The goal is a band gap of 2.5 eV, within 0.1 eV. The candidates are 8 crystals that contain sulfur. We calculate them one after the other with mBEEF, using VASP 6.6.1. We already know the formation energy of every candidate from earlier calculations:

```
candidate	structure	formation energy (eV/atom)
LiAlS2	P6_3/mmc	-1.207
AlAgS2	P6_3/mmc	-0.849
AlCuS2	P6_3/mmc	-0.821
GeSeS	P4/mbm	0.151
AlAuS2	P6_3/mmc	-0.835
SnSeS	P4/mbm	-0.088
LiGaSeS	I2_12_12_1	-1.096
GaAg2BSe2S2	C2	-0.365
```

Earlier results for crystals that contain sulfur show a pattern. Those with a higher formation energy mostly have a smaller band gap. This guides our choice.

1. First we calculate LiGaSeS. Its band gap is 3.3 eV.
2. This is too high. So we pick a crystal with a higher formation energy: AlAuS2, with -0.835 eV/atom. It gives 2.2 eV.
3. A straight line through the last two results reaches the target at a formation energy of about -0.906 eV/atom. The nearest remaining candidate is AlAgS2, with -0.849 eV/atom. We get 2.4 eV.

This value is close enough to 2.5 eV. We have found our crystal.